Among 12 films that contain scandium, a crystal with an electron affinity of 4.17 eV (tolerance 0.09 eV) is sought. Candidates are calculated one after the other with PBEsol using ABINIT.

For each candidate, the band gap from earlier calculations is given in the table below.

```
candidate           crystal structure                     film  band gap (eV)
Sc2TeSeO(11-20)                   R3m                    3.7 Å          1.418
ScN(11-20)                   P6_3/mmc                    5.5 Å          1.046
Sc2GeS4(100)                    I-4m2                    5.2 Å          0.966
Sc2GeTe3Se(010)                  Imm2                    8.7 Å          0.257
ScAl5SeC3S2(10-10)                  –  10 Å, Sc at the surface          1.490
ScInN2(001)                  I4_1/amd                    9.1 Å          0.264
Sc4InN5(001)                     I4/m                    6.8 Å          1.154
ScAuSn(110)              half-Heusler                    4.5 Å          0.327
ScGaO3(100)                      C2/m                    6.3 Å          3.681
ScAl3O6(0001)                       –   9 Å, Sc at the surface          1.952
Sc2O3(100)                       C2/m                   10.8 Å          3.420
YSc2In2N5(010)                   Immm                    9.3 Å          1.375
```

Among films that contain scandium, those with a larger band gap have mostly been found to have a smaller electron affinity. The choice is guided accordingly.

The search is begun with ScAuSn(110), for which 3.82 eV is obtained. As the value lies below the target, Sc2GeTe3Se(010) is selected, having a smaller band gap of 0.257 eV. It gives 4.24 eV. This crystal is accordingly taken as the one that was looked for, and no further crystals are examined.